Searching crystals of space group P1 for a target band gap

We search 8 crystals of space group P1 for a band gap of 1.351 eV within 0.050 eV, running rSCAN in GPAW for one candidate after another. All calculations start from structures relaxed with r2SCAN. The mean atomic mass of each candidate is already known:

```
candidate      mean atomic mass (u)
AlCuS2                           39
NaAg3Ge2S6                       57
SiGeSnO6                         35
Rb3KSn2I12                      114
Na3AgGe2S6                       43
RbK3Sn2I12                      109
Ga2In4As3P3                      76
ZnCu2GeTe2Se2                    85
```

Among crystals of space group P1, a higher mean atomic mass has mostly gone with a smaller band gap in earlier results. The search uses this to pick candidates.

We start with Na3AgGe2S6. Its band gap comes out as 1.900 eV. Too high. The next candidate, NaAg3Ge2S6, has a higher mean atomic mass of 57 u and gives 1.324 eV. This crystal matches the target of 1.351 eV, and the search ends after two runs.